Using LAK in VASP, we calculate the mean nearest-neighbour distance of one candidate after another from 11 crystals that contain oxygen until one comes within 0.030 Å of 2.208 Å. As a guide, the table below shows the mean atomic mass of each candidate, known beforehand.

```
candidate	mean atomic mass (u)
LiOsO3 (R-3c)	49.03
Mg2Sb2O7 (C2/m)	36.74
ZnO (rock salt)	40.69
GdScO3 (P3m1)	50.04
Zr2SiGeO8 (Imm2)	34.26
SrIr2PbO6 (P-6m2)	77.53
SnO2 (Pa-3)	50.24
AlBiO3 (cubic perovskite)	56.79
Li2HClO (Pnma)	13.27
EuO (rock salt)	83.98
La2SO2 (P-3m1)	68.38
```

The choice is guided by earlier results for crystals that contain oxygen, in which those with a higher mean atomic mass mostly have a larger mean nearest-neighbour distance as well. We start with Li2HClO. Its mean nearest-neighbour distance is 1.633 Å. Since the value falls short of the target, the next candidate should have a higher mean atomic mass. This is AlBiO3, at 56.79 u, which yields 2.048 Å. The last two results, taken on a straight line, point to a mean atomic mass of about 73.57 u. We therefore take SrIr2PbO6, whose mean atomic mass of 77.53 u is nearest, and obtain 2.197 Å. This crystal meets the requirement, and the search is complete.